Which of 8 crystals of space group Pm has a longitudinal speed of sound of 6.99 km/s, within 0.10 km/s? To answer this, PET-MAD-S 1.6 calculations in UPET were run for one candidate at a time.

The table below gives the known mean atomic mass of every candidate.

| candidate | mean atomic mass (u) |
|---|---|
| Zn8Te3Se3S2 | 75 |
| Si3GeSn2N8 | 36 |
| Y2Sc3Al2InN8 | 37 |
| Hf3TaSi3Ge | 109 |
| Ge4Te3Se | 94 |
| Ti3NbSi4 | 44 |
| Ru3Mo3P2 | 82 |
| Zn6Be4Te6SeS3 | 68 |

Earlier data on crystals of space group Pm linked a higher mean atomic mass with a lower longitudinal speed of sound in most cases. This relation, limited to crystals of space group Pm, directed the search.

The first candidate was Y2Sc3Al2InN8, with a calculated longitudinal speed of sound of 8.02 km/s.

Since the value exceeded the target, Ti3NbSi4 was chosen for its higher mean atomic mass of 44 u. Its result was 7.66 km/s.

Above target, so the search moved to a higher mean atomic mass: Zn6Be4Te6SeS3 (68 u) gave 4.42 km/s.

The search ended without a match. Based on the results so far and the rule that guided the search, the wanted crystal was expected to have a mean atomic mass between 44 u and 68 u, but no untried candidate fell in that range. The closest result was that of Ti3NbSi4, at 7.66 km/s.